The question was which of these 10 crystals of space group C2 reaches a maximum zone-centre phonon frequency without LO shift of 237 cm⁻¹, give or take 40 cm⁻¹. I worked through them one by one with PBE in VASP. I already had the mean atomic mass for all of them:

| candidate | mean atomic mass (u) |
|---|---|
| TeSe5 | 87.1 |
| TiSi2O6 | 22.2 |
| GaInTeSe | 97.8 |
| Si2GeSnO8 | 31.3 |
| Si2CO6 | 18.2 |
| W2MoSi4Ge2 | 80.1 |
| Si3CO8 | 18.7 |
| KLiTaNbO6 | 41.6 |
| Ti2GeO6 | 29.4 |
| Ge2Se3S | 69.0 |

The choice was guided by earlier results on crystals of space group C2: those with a higher mean atomic mass mostly have a lower maximum zone-centre phonon frequency without LO shift.

I began with Ti2GeO6 and found a maximum zone-centre phonon frequency without LO shift of 940 cm⁻¹. The result exceeded the target, and a candidate with a higher mean atomic mass was chosen, TeSe5 at 87.1 u. This gave 223 cm⁻¹. That makes this the crystal I was after, matching 237 cm⁻¹ closely enough.